At which biaxial strain in the (0001) plane does the strain normal to the plane of WMoS4 (P-6m2) reach 0.174 %, within 0.030 %? This is determined by calculations with PBE+D3(BJ) in the unnamed plane-wave code. No settings other than -1, -0.5, +0.5 and +1 % were considered in the calculations.

The search is started at +1 %, where -0.321 % is obtained. The next run used -0.5 %, which gave 0.168 %. This setting was chosen on the side indicated by physics, since a crystal that is stretched in a plane usually gets thinner across it and the preceding value was too low. This value lies within the tolerance, so the search was concluded after two runs.